At which biaxial strain in the (001) plane does the minimum direct gap of Bi4BrCl3O4 (Amm2) come to 2.411 eV, within 0.020 eV? This is found out here by a series of calculations with PBE+D3(BJ), carried out in VASP. It should be kept in mind that runs are possible at -3, -1.5, 0, +1.5 and +3 % and at no other settings.

The first run is made at +3 %, and a value of 2.363 eV is obtained. A value that is too low was found at the first setting, which lies at the edge of the available range. All remaining candidates are on one side of it. +1.5 % is therefore chosen, and the result is 2.448 eV. For the target of 2.411 eV, the two neighbouring settings +1.5 % and +3 % bracket the value, but each misses it by more than the tolerance. The closest result is therefore taken: 2.448 eV, obtained with +1.5 %. A linear estimate places the target at about +2.2 %.